### Identifying films with (100) faces with a target minimum direct gap

Using VASP 6.6.1 at the PBE level, we calculate the minimum direct gap of 16 films with (100) faces one at a time until a value of 2.96 eV, within 0.09 eV, is found.

For each candidate, the mean nearest-neighbour distance is already available from earlier calculations and is reported below.

| candidate | crystal structure | film | mean nearest-neighbour distance (Å) |
|---|---|---|---|
| Zr3Sn2O10(100) | – | 9 Å, Sn at the surface | 2.0907 |
| ZnSiN2(100) | Pna2_1 | 10.6 Å | 1.7748 |
| Sr2TiSnO6(100) | I4/m | 11.3 Å | 2.0615 |
| CaMg2Sn2S5(100) | I4/mmm | 4.0 Å | 2.5508 |
| MgTaNbO6(100) | P4_2nm | 7.2 Å | 1.9186 |
| In3AsP2(100) | I-4m2 | 8.5 Å | 2.5748 |
| CdSb2(100) | Pna2_1 | 5.7 Å | 2.8201 |
| LaTaSi2O8(100) | I-4m2 | 10.4 Å | 1.7405 |
| TiSnPb2O6(100) | I4/m | 11.4 Å | 2.0563 |
| Ga2O3(100) | – | 12 Å, Ga at the surface | 1.8885 |
| ZrTiO4(100) | P-42_1m | 4.8 Å | 1.8720 |
| GaIn2P3(100) | I-4m2 | 8.2 Å | 2.4659 |
| VAlO4(100) | I-4m2 | 3.7 Å | 1.7621 |
| TiO2(100) | rutile | 11.6 Å | 1.8875 |
| Cd4HgS5(100) | I-4m2 | 6.3 Å | 2.5149 |
| HfO2(100) | C2/m | 6.3 Å | 1.9760 |

Previous results for films with (100) faces reveal an inverse correlation: those with a larger mean nearest-neighbour distance mostly exhibit a smaller minimum direct gap. This informs the order of evaluation.

In3AsP2(100) is calculated first and gives 1.01 eV. The result is below the target, so VAlO4(100), with a smaller mean nearest-neighbour distance of 1.7621 Å, is calculated next and gives 2.87 eV. Agreement with 2.96 eV is achieved within the tolerance, identifying this crystal as the one sought.